Which of the films that contain potassium has the wanted ionisation energy

Question: which of 13 films that contain potassium has an ionisation energy of 7.6 eV, within 0.2 eV? The ionisation energy is calculated with r2SCAN in the unnamed plane-wave code, one candidate at a time.

From earlier calculations, the candidates have the following values of band gap.

| candidate | crystal structure | film | band gap (eV) |
|---|---|---|---|
| KAlHF3(100) | – | 7 Å, H at the surface | 6.42 |
| KCSN(010) | Pbcm | 13.1 Å | 4.64 |
| KBiS2(11-20) | R-3m | 12.3 Å | 2.21 |
| KNaY2F8(11-20) | – | 8 Å, Na at the surface | 7.29 |
| K4HfCS6(010) | Imm2 | 5.7 Å | 2.19 |
| K2SiF6(110) | Fm-3m | 8.6 Å | 7.86 |
| KLaTi2O6(100) | I-42m | 10.9 Å | 2.80 |
| KYS2(11-20) | R-3m | 6.1 Å | 2.17 |
| KClO3(010) | P2_1/m | 14.0 Å | 5.66 |
| K2Na3Cl5(100) | I4/mmm | 4.2 Å | 5.34 |
| KNa2SbS4(001) | I-42m | 3.9 Å | 2.85 |
| KAlF4(100) | – | 7 Å, F at the surface | 7.47 |
| KLaTiO4(100) | P4/nmm | 5.7 Å | 2.76 |

In earlier data on films that contain potassium, candidates whose band gap is larger mostly also have an ionisation energy that is higher. The next pick relies on this.

1. The search starts with KNaY2F8(11-20). The result is 8.3 eV.
2. That is too high. So the next candidate has a smaller band gap: KAlHF3(100), with 6.42 eV. It gives 7.5 eV.

Result: KAlHF3(100), with 7.5 eV. This meets the target.